Band gap of KCl (rock salt) as a function of biaxial strain in the (110) plane

Target: a band gap of 5.041 eV ± 0.008 eV for KCl (rock salt), by adjusting the biaxial strain in the (110) plane. Calculations: PBEsol, the unnamed code. The calculations can be run at -2, -1, 0, +1 and +2 % and at no other settings.

We start at -2 % and obtain 5.146 eV. -1 % is tried next and gives 5.125 eV. It was the only direction left, because the first run used an extreme setting and its value was too high. A linear estimate from the last two points puts the target near +3.0 %. We run at +2 %, the closest setting, and get 4.979 eV. From a linear estimate the target lies at about +0.7 %. Running at the nearest setting, +1 %, yields 5.042 eV. This is within the tolerance, so the search ends.